Looking among crystals of space group Cmmm for a set volume per atom

A volume per atom of 31.127 Å³, to within 0.500 Å³, is wanted from among 10 crystals of space group Cmmm. The volume per atom is worked out in VASP 6.6.1 with PBEsol, one crystal at a time. The candidates, with their known mean atomic mass:

| candidate | mean atomic mass (u) |
|---|---|
| NaMnH4 | 13.7 |
| Mg5HgO6 | 34.8 |
| Te | 127.6 |
| Ti3VO8 | 26.9 |
| Hf3MoN4 | 85.9 |
| Ni3Pd | 70.6 |
| RuMo3Si8 | 51.1 |
| LuAg2B6 | 50.6 |
| VMnO4 | 28.3 |
| HfTiSe4 | 90.4 |

In earlier results for crystals of space group Cmmm, the volume per atom was mostly larger where the mean atomic mass was higher. This rule, limited to crystals of space group Cmmm, informs the selection.

First candidate: VMnO4. It gives 9.352 Å³. Since the value is too low, HfTiSe4 is chosen for its higher mean atomic mass of 90.4 u. Its result is 23.608 Å³. On a linear estimate the target needs a mean atomic mass of about 123.2 u. Among the remaining candidates, Te is closest at 127.6 u. Its result is 31.343 Å³. The crystal matches the target of 31.127 Å³, so no further crystals need checking.